Sought: the pressure at which AgPN2 (I-42d) has a minimum direct gap of 2.96 eV, within 0.01 eV. Calculations with MS0 in VASP 6.6.1. Of all settings, only 0, 4, 8, 12 and 16 GPa can be used for runs.

First run at 0 GPa gives 2.88 eV.

Since the first run, at an extreme setting, fell short, the remaining candidates all lie on one side. 4 GPa gives 2.96 eV. That matches 2.96 eV within tolerance, and the search stops here, after two runs.